Calculations with HSE06, done in VASP, are used to find the strain along [001] under uniaxial stress at which the band gap of TiO2 (Pbcn) comes to 4.024 eV, within a tolerance of 0.007 eV. The crystal structures had been relaxed with PBEsol before these calculations. For reference, the available settings are -0.8, 0, +0.8 and +1.6 %, and no others.

At +0.8 %, the first calculation yields 4.075 eV. The value is above the target, and a single run cannot tell the direction, so we try 0 % next. The result is 4.123 eV.

A straight line through the last two runs reaches the target at about +1.65 %. The nearest available setting is +1.6 %, which gives 4.024 eV. This lies within the tolerance, so the search ends after three runs.